## Locating a target formation energy among crystals of three elements

For a set of 14 crystals of three elements, a candidate with a formation energy of -0.51 eV/atom, within 0.08 eV/atom, was sought. The calculations were performed with VASP 6.6.1 and PBE, one candidate at a time.

Values of the mean nearest-neighbour distance are available from earlier calculations for all candidates and are collected in the following table.

| candidate | structure | mean nearest-neighbour distance (Å) |
|---|---|---|
| In3Sb2As | I-4m2 | 2.790 |
| SiGe3O8 | P2/m | 1.854 |
| Ni3PdSi2 | P-3m1 | 2.390 |
| Zr5Hf3Si8 | Pm | 2.601 |
| ZrMo2N3 | P6_3/mmc | 2.169 |
| ZrTa3C4 | Pmmm | 2.247 |
| SnSiO4 | Fmmm | 1.721 |
| RbAgS | I4/mmm | 2.688 |
| La3SeS2 | Immm | 2.941 |
| NbInO4 | Cmc2_1 | 1.951 |
| ZrTi2N3 | I4/mmm | 2.105 |
| ZnPbS2 | R-3m | 2.703 |
| MnAlAu2 | Heusler | 2.765 |
| MgBe3O4 | Cm | 1.685 |

The choice of the next candidate was based on earlier results for crystals of three elements, according to which a larger mean nearest-neighbour distance is mostly accompanied by a higher formation energy.

The calculation for NbInO4, chosen as the first candidate, yielded -2.17 eV/atom. The value being below the target, the next candidate was In3Sb2As, which has a larger mean nearest-neighbour distance (2.790 Å). It gave -0.15 eV/atom. A straight line through the last two results put the target at a mean nearest-neighbour distance of about 2.640 Å. Of the candidates left, Zr5Hf3Si8 came nearest, at 2.601 Å, and gave -0.90 eV/atom. According to a linear estimate, the target corresponded to a mean nearest-neighbour distance of about 2.699 Å. The next candidate was ZnPbS2 (2.703 Å), which gave -0.46 eV/atom. Agreement within the tolerance was thereby obtained, and the search among the crystals was ended after four runs.